**Which biaxial strain in the (010) plane gives Zn7HgTe8 (Pm) the mean nearest-neighbour distance we want?**

In this exercise, we look for the biaxial strain in the (010) plane at which Zn7HgTe8 (Pm) has a mean nearest-neighbour distance of 2.6334 Å, to within 0.0030 Å. The calculations use r2SCAN in VASP. The settings you can choose from are -1.5, 0, +1.5 and +3 %, and nothing in between can be run.

Starting at 0 %, we obtain 2.6540 Å. At this point the result is too high, and stretching a crystal usually moves its atoms apart. The search therefore continues with −1.5 %, which yields 2.6320 Å. The result is within the tolerance, and the search is finished after two runs. By interpolation, the setting for exactly 2.6334 Å is about −1.40 %.